Goal: the share of In replaced by Sc where InN (rock salt)'s density comes to 4.9 g/cm³, within 0.2 g/cm³. Calculations are done with LAK in VASP. The available settings are 0, 25, 50, 75 and 100 %, and no others.

The first run is at 50 %. It gives 6.3 g/cm³.

This is above the target. With only one run, the direction is unclear. So we also run at 0 %. The result is 8.2 g/cm³.

Wrong direction. The next run is at 100 %, on the other side. It gives 4.2 g/cm³.

Draw a straight line through the last two results. It meets the target near 82 %. So the next run is at 75 %, which gives 5.3 g/cm³.

No available setting hits 4.9 g/cm³. It lies between the results for 75 % and 100 %, and both are outside the tolerance. The best is 75 %, with 5.3 g/cm³. A straight line between the two results gives about 84 %.

For reference, the table below shows each run in turn.

| share replaced (%) | density (g/cm³) |
|---|---|
| 50 | 6.3 |
| 0 | 8.2 |
| 100 | 4.2 |
| 75 | 5.3 |